We look for a crystal with a band gap of 2.7 eV, give or take 0.1 eV, among 9 crystals that contain strontium. The band gap is computed for one candidate after another, with r2SCAN+D4 in the unnamed code. For each candidate, the volume per atom from earlier calculations is as follows.

<table>
<tr><th>candidate</th><th>structure</th><th>volume per atom (Å³)</th></tr>
<tr><td>SrCaO4</td><td>C2/m</td><td>13.4</td></tr>
<tr><td>Sr3SiO</td><td>Pnma</td><td>25.5</td></tr>
<tr><td>Sr3Al2O6</td><td>I4/mmm</td><td>12.8</td></tr>
<tr><td>SrCu2O3</td><td>Pmmn</td><td>13.0</td></tr>
<tr><td>Sr2NF</td><td>Fd-3m</td><td>18.7</td></tr>
<tr><td>SrSi2</td><td>P4_332</td><td>23.1</td></tr>
<tr><td>Ba2Sr2P2O</td><td>I4/mmm</td><td>28.3</td></tr>
<tr><td>BaSrCu2S2F2</td><td>P4mm</td><td>17.7</td></tr>
<tr><td>SrMg2O3</td><td>Immm</td><td>12.1</td></tr>
</table>

For crystals that contain strontium, earlier calculations suggest that the volume per atom and the band gap tend to move in opposite directions: a larger volume per atom mostly means a smaller band gap. That guides which candidate to try.

First up is Ba2Sr2P2O, with a band gap of 0.9 eV. That is too low, so a crystal with a smaller volume per atom is next: SrSi2, whose volume per atom is 23.1 Å³. It gives 0.0 eV. The step to SrSi2 went against expectations and away from the target. The volume per atom alone does not decide the outcome, and we continue from here. Since the result is below the target, I picked Sr3Al2O6, whose volume per atom is smaller, at 12.8 Å³. It came out at 2.7 eV. This is the crystal we were looking for, so the search stops here.